## Selecting from point defects in crystals that contain nitrogen by maximum gap near the Fermi level

Which of the 10 point defects in crystals that contain nitrogen reaches a maximum gap near the Fermi level of 0.828 eV, within 0.070 eV, follows from calculations with LDA in the unnamed code, run for one candidate at a time.

Earlier calculations give the change in volume per atom of each candidate, as the following table lists.

| candidate | crystal structure | defect | change in volume (%) |
|---|---|---|---|
| Sc2InN3 | P-3m1 | Pb-doped, +3% biaxial strain in the (0001) plane, cell of 24 atoms | 1.57 |
| Sc3In2N5 | R-3m | Al-doped, cell of 30 atoms | -2.28 |
| AlGa2N3 | P3m1 | Sn-doped, cell of 48 atoms | 2.00 |
| Hf3Ti3N4O6 | Amm2 | F-doped, cell of 48 atoms | 0.39 |
| Sc3InN4 | Cmmm | O-doped, cell of 32 atoms | -0.26 |
| YSc2In2N5 | Imm2 | O-doped, cell of 30 atoms | -0.01 |
| Zr2SN2 | P6_3/mmc | P-doped, cell of 40 atoms | 0.20 |
| Si3Ge3N8 | Imm2 | In-doped, cell of 28 atoms | 3.50 |
| Ga2InN3 | P3m1 | Ge-doped, cell of 36 atoms | -1.85 |
| H4NF | P6_3mc | Si-doped, cell of 36 atoms | 9.01 |

For point defects in crystals that contain nitrogen, earlier results link a larger change in volume per atom to a larger maximum gap near the Fermi level in most cases. The choice of the next candidate follows this trend.

1. Starting with F-doped Hf3Ti3N4O6, the search obtains 1.996 eV.
2. Since the value lies above the target, the search picks Ge-doped Ga2InN3, whose change in volume per atom of -1.85 % is smaller. It gives 0.808 eV.

The crystal therefore fits the target, which ends the search.